Which of the crystals of two elements has the minimum direct gap we want

Among 12 crystals of two elements, we want the one that reaches a minimum direct gap of 6.698 eV, within 0.200 eV. We compute the minimum direct gap with PBEsol in CP2K, one crystal after another. The structures we start from come out of an earlier relaxation with r2SCAN, not with the method used here.

The mean atomic mass is known for each crystal, and we list it below:

| candidate | mean atomic mass (u) |
|---|---|
| ZrO2 (P2_1/c) | 41.07 |
| SiO2 (P6_222) | 20.03 |
| Cs2O (Pnnm) | 93.94 |
| HfO2 (P4_2/mnm) | 70.16 |
| SiC (wurtzite) | 20.05 |
| Ga2O3 (P6_3/mmc) | 37.49 |
| Ga2O3 (P-3m1) | 37.49 |
| Y2O3 (P-3m1) | 45.16 |
| ZnS (P6_3mc) | 48.72 |
| CaF2 (Pnnm) | 26.02 |
| CsO (Immm) | 74.45 |
| SiC (R3m) | 20.05 |

We lean on a trend from earlier results. In crystals of two elements, the ones with a higher mean atomic mass mostly show a smaller minimum direct gap, and that tells us where to look. We begin with Y2O3 and get 4.382 eV. Since we're below the target, we try SiO2, with its lower mean atomic mass of 20.03 u. It gives 6.529 eV. So this is the crystal we are looking for, and we stop after two runs.